**Sr2TiSnO6 (I4/m): the strain along [001] under uniaxial stress required for a given volume per atom**

What strain along [001] under uniaxial stress brings the volume per atom of Sr2TiSnO6 (I4/m) to 13.136 Å³, within 0.008 Å³? This was settled by calculations with PBE, using VASP 6.6.1. No runs can be made at settings other than 0, +1, +2 and +3 %.

A first run was made at 0 % and gave 12.979 Å³. So far the value is too low. The next setting, +2 %, was picked on the side indicated by the fact that stretching a crystal usually gives it more volume, and it gave 13.084 Å³. By a linear estimate through the last two runs, about +3.0 % would be needed. At +3 %, the nearest setting available, 13.138 Å³ was obtained. The target of 13.136 Å³ is met within the tolerance, so no further runs were needed.